Setting the density of states near the Fermi level of NiPd (P-3m1) by variation of biaxial strain in the (0001) plane

Calculations (PBEsol, Quantum ESPRESSO) are used to find at which biaxial strain in the (0001) plane the density of states near the Fermi level of NiPd (P-3m1) equals 1.93 states/eV per atom, to within 0.01 states/eV per atom. Runs are possible only at the following settings: -3, -2, -1 and 0 %.

The first run is made at -2 %. Result: 1.87 states/eV per atom.
The value is below the target. A second run at -3 % is made to find the direction and gives 1.80 states/eV per atom.
The last two runs, joined by a straight line, put the target near -1.1 %. At -1 %, the nearest available setting, 1.91 states/eV per atom is obtained.
Not far enough yet. The next run is at 0 %: 1.93 states/eV per atom.
This is within the tolerance, and the search ends.